Crystals of three elements: locating a target maximum zone-centre phonon frequency without LO shift

The target is a maximum zone-centre phonon frequency without LO shift of 795.22 cm⁻¹, within 20.00 cm⁻¹, among 14 crystals of three elements. Each candidate is calculated in turn with vdW-DF-cx, using SIESTA 5.4.2.

Earlier calculations give the volume per atom of each candidate, as listed below.

| candidate | structure | volume per atom (Å³) |
|---|---|---|
| Cs5Br2Cl3 | Cmmm | 35.491 |
| Li2SnPb | P4/mmm | 21.425 |
| GaInS2 | P6_3mc | 23.903 |
| Li2CuSb | Heusler | 15.619 |
| ZnCdSe2 | R3m | 25.409 |
| SiSnAs2 | I-42d | 24.208 |
| MoTeS | R3m | 21.205 |
| Cu3AgO2 | R-3m | 14.067 |
| Zn2NCl | P3m1 | 16.509 |
| Sc2AlN3 | I-4m2 | 13.063 |
| LiGaTe2 | I4/mcm | 26.104 |
| NbAlO4 | P2_12_12 | 10.248 |
| NaLi2As | Heusler | 17.002 |
| MgGeN2 | R3m | 12.419 |

For crystals of three elements, earlier results show that the maximum zone-centre phonon frequency without LO shift is mostly lower where the volume per atom is larger. This rule guides which candidate comes next.

Zn2NCl comes first. Its maximum zone-centre phonon frequency without LO shift is 591.96 cm⁻¹. With the result too low, NbAlO4 is chosen for its smaller volume per atom of 10.248 Å³. It returns 826.10 cm⁻¹. Linear estimate: a volume per atom near 11.074 Å³. The closest remaining candidate is MgGeN2, at 12.419 Å³, with a result of 782.35 cm⁻¹. With this result, the crystal sought has been found, and the search stops after three runs.